We want to find the biaxial strain in the (010) plane at which Ni2Pd (Immm) has a strain normal to the plane of -2.833 %, to within 0.300 %. The calculations are done with PBEsol in VASP. For this question, only the settings -2, -1, +1 and +2 % are open to us in the runs.

Run 1 is made at -2 %. Result: 2.748 %. Known from physics: a crystal that is stretched in a plane usually gets thinner across it. With the current value too high, the search moves to +1 % and obtains -1.426 %. From a linear estimate through the two most recent runs, the target should lie at about +2.0 %. The next run is at +2 %, the nearest available setting, and gives -2.899 %. The result is within the tolerance, which completes the search. In total we made three runs.